The minimum direct gap of Ba2TaGaO6 (P4/mmm) as a function of biaxial strain in the (100) plane

At which biaxial strain in the (100) plane does the minimum direct gap of Ba2TaGaO6 (P4/mmm) come to 1.77 eV, within 0.01 eV? We answer this with calculations using PBE+rVV10L in VASP. Calculations were possible only at -1.2, 0, +1.2 and +2.4 %.

At 0 %, the first calculation gives 1.70 eV.

This is too low, but a single point does not show the direction, so we make a second run at -1.2 %. The result is 1.62 eV.

Going by a straight line through the last two runs, the target lies at about +1.1 %. So the next run is at +1.2 %, the nearest possible setting, which gives 1.76 eV.

The result is within the tolerance, so the search is complete after three runs in total.